## Searching crystals of space group R3m for a wanted minimum direct gap

In this part we want to find which of 10 crystals of space group R3m has a minimum direct gap of 2.108 eV, within 0.060 eV. The minimum direct gap is calculated for one candidate at a time with HSE06 in VASP. The structures we used were relaxed beforehand with a different method, rev-vdW-DF2. The table below lists the mean atomic mass of each candidate, which we already know.

| candidate | mean atomic mass (u) |
|---|---|
| ZnSnO3 | 46.4 |
| TaPb3PO8 | 74.0 |
| Zn3GeO4 | 41.6 |
| Sc2TeSe2 | 75.1 |
| GaTe | 98.7 |
| GeSb2Se4 | 90.3 |
| CuBiNCl | 80.5 |
| BiSbTe2Se | 133.0 |
| ScGeBiTe4 | 119.6 |
| GeSe | 75.8 |

Earlier results for crystals of space group R3m show that those with a higher mean atomic mass mostly have a smaller minimum direct gap. We used this to guide which candidate to try.

The first candidate is GeSb2Se4, and its minimum direct gap comes out as 0.497 eV.

This is too low, so next we tried a crystal with a lower mean atomic mass: ZnSnO3, whose mean atomic mass is 46.4 u. It gives 1.215 eV.

That falls short of the target. Moving to a lower mean atomic mass, we tried Zn3GeO4 at 41.6 u, which gives 2.067 eV.

This meets the target: Zn3GeO4 gives 2.067 eV, which is close enough to 2.108 eV. We needed three runs in total.